At which strain along [100] under uniaxial stress does the minimum direct gap of SiO2 (I4_1/amd) reach 7.35 eV, to within 0.01 eV? Calculations with r2SCAN in VASP answer the question. Before these calculations, the crystal structures were relaxed with PBE. The available runs cover -2.4, -1.6, -0.8 and 0 % and nothing in between.

At −1.6 %, the first calculation yields 7.43 eV.

To see which way the value moves after a first result that is too high, we add a run at −0.8 % and obtain 7.39 eV.

The last two results, joined by a straight line, suggest about 0.00 %. At 0 %, the nearest setting on offer, the value is 7.35 eV.

The value meets the target of 7.35 eV within the tolerance. The search is complete after three runs.